Looking through crystals that contain arsenic for a target Young's modulus

You wanted to know which of the 13 crystals that contain arsenic has a Young's modulus of 71.9 GPa, within 3.0 GPa. Since the Young's modulus has to be calculated for one candidate at a time, I ran them one after another with PET-OMat-S+D3(BJ) in UPET 0.3.1. Earlier calculations give the formation energy for every candidate, and I have collected these in the following table.

| candidate | formation energy (eV/atom) |
|---|---|
| AlIn3SbAsP2 (Pm) | -0.148 |
| Al3SbAsP (Cm) | -0.315 |
| As4Se3S3 (Cm) | -0.157 |
| Al2GaSbAs2 (P3m1) | -0.229 |
| ScAsTeSe2 (R3m) | -0.737 |
| As2Te2Se (R-3m) | -0.073 |
| Ga4Sb2AsP (P-4m2) | -0.168 |
| Cd2As3P (C2) | -0.001 |
| Ga3InAs4 (P-4m2) | -0.245 |
| Al3In3Sb2As3P (P31m) | -0.196 |
| Ga3AsP2 (Imm2) | -0.363 |
| AlGa2As3 (Cm) | -0.330 |
| Al4AsP3 (P-43m) | -0.532 |

In earlier results for crystals that contain arsenic, the ones with a higher formation energy mostly have a lower Young's modulus, so I picked candidates with that in mind.

To begin with I took AlGa2As3, which gave 100.4 GPa.

Since the result was above the target, I moved to As2Te2Se, with a higher formation energy of -0.073 eV/atom, and got 60.2 GPa.

A straight line through the last two results puts the target at a formation energy of about -0.148 eV/atom. Of the crystals left, AlIn3SbAsP2 comes nearest, at -0.148 eV/atom, and it gave 67.2 GPa.

On a straight line through the previous two points the target falls at a formation energy of about -0.198 eV/atom. Taking the nearest candidate left, Al3In3Sb2As3P (-0.196 eV/atom), gave 72.0 GPa.

This is therefore the crystal the search was meant to find, reached after four runs.